At which pressure does the mean nearest-neighbour distance of B2PN (P3m1) come to 1.6986 Å, within 0.0007 Å? Runs with GFN1-xTB in tblite were made to find out. The set of settings was fixed in advance at 0, 1.5, 3 and 4.5 GPa, so runs could be made at these values only.

A first run at 0 GPa gave 1.7041 Å. Because pressure usually brings the atoms closer together and the value so far was too high, the setting 1.5 GPa was tried next. It gave 1.7006 Å.

A linear estimate from the last two runs put the target at about 2.4 GPa. The run was made at 3 GPa, the nearest available, and gave 1.6972 Å. Between the neighbouring settings 1.5 GPa and 3 GPa the result passed through 1.6986 Å, but no available setting came within the tolerance. The closest result, 1.6972 Å, came from 3 GPa. A linear estimate put the crossing at about 2.4 GPa.